# The minimum direct gap of H12C22SN2O2 (P-1) as a function of pressure

For H12C22SN2O2 (P-1), the task is to locate the pressure that gives a minimum direct gap of 1.14 eV, with a tolerance of 0.02 eV. The runs are done with HSE06+D3(BJ) in VASP 6.6.1. The geometries entering these calculations come from an earlier relaxation with rVV10. Runs exist for 0, 1, 2, 3 and 4 GPa and for no other settings, so the question has to be answered on this grid.

The search begins at 0 GPa, where the value is 1.57 eV. Since the first run, made at the end of the range, gave a value that was too high, every setting that could lower it lies on the same side. We take 2 GPa next and find 1.32 eV. Drawing a straight line through the last two results, we expect the target near 3.4 GPa. We run the closest available setting, 3 GPa, and obtain 1.20 eV. The direction is right, but the target has not been reached. The next run, at 4 GPa, yields 1.13 eV. With this value inside the tolerance, the search is complete after four runs.